**Selecting from crystals of three elements by effective electron mass**

Target: an effective electron mass of 0.131 mₑ within 0.020 mₑ, among 10 crystals of three elements. Each candidate is calculated in turn with LDA in Quantum ESPRESSO 7.5. Below are the minimum direct gaps of all candidates, as calculated earlier.

```
candidate     structure  minimum direct gap (eV)
Sc5GaN6           P-62m                      0.7
TiGeO4           P6_3mc                      4.5
NbBiC2              R3m                      1.1
GeSn5N8              Pm                      0.4
KHF2             I4/mcm                      7.3
CdPbSe2             R3m                      1.5
KLaO2              R-3m                      3.6
Sc2ZnO4          spinel                      3.0
HfPtGe     half-Heusler                      1.4
AlPSe4              I-4                      1.5
```

Among crystals of three elements, those with a larger minimum direct gap have mostly had a larger effective electron mass in earlier results, which guides the search.

The first candidate, Sc2ZnO4, gives 0.453 mₑ. Above the target, so a smaller minimum direct gap is tried next. AlPSe4, at 1.5 eV, gives 0.492 mₑ. Against the rule of thumb, the result for AlPSe4 moved away from the target. Minimum direct gap alone does not decide it. Search continues. To bring the value down toward the target, Sc5GaN6 was taken next for its smaller minimum direct gap of 0.7 eV. The result was 0.428 mₑ. The value is above the target, so the next candidate has a smaller minimum direct gap. This is GeSn5N8 (0.4 eV), which gives 0.127 mₑ. This crystal is the one looked for, and the search ends here.